## A search among films with (11-20) faces for a chosen surface energy

The question was which of 8 films with (11-20) faces has a surface energy of 0.5 J/m², within 0.1 J/m². The surface energy had to be calculated with PBEsol in GPAW 26.7.0 for one candidate at a time.

From earlier calculations, the mean nearest-neighbour distance of every candidate is already known. The values are as follows.

```
candidate        crystal structure   film  mean nearest-neighbour distance (Å)
GaAlSb2(11-20)                 R3m  4.3 Å                               2.6086
Tl3AsSe3(11-20)                R3m  4.9 Å                               2.6554
ZnSnN2(11-20)                 P3m1  3.4 Å                               1.9264
K4TeSe(11-20)                 R-3m  5.6 Å                               3.2135
Al2SbAs(11-20)                P3m1  8.4 Å                               2.4908
NaAgBrCl(11-20)                R3m  4.1 Å                               2.6192
Al2TeC(11-20)                  R3m  5.4 Å                               2.0950
Cd2NF(11-20)                  R-3m  3.5 Å                               2.1993
```

The search was guided by a trend seen in earlier results for films with (11-20) faces, namely that a larger mean nearest-neighbour distance mostly comes with a lower surface energy.

The first calculation, for Cd2NF(11-20), gave 0.9 J/m². Since this exceeds the target, I turned to a crystal with a larger mean nearest-neighbour distance, namely Tl3AsSe3(11-20) (2.6554 Å), and obtained 0.2 J/m². Joining the last two results by a straight line suggests a mean nearest-neighbour distance of about 2.4599 Å. I took Al2SbAs(11-20) (2.4908 Å), the nearest of those left, and obtained 0.6 J/m². This crystal is therefore the one sought, found after three runs.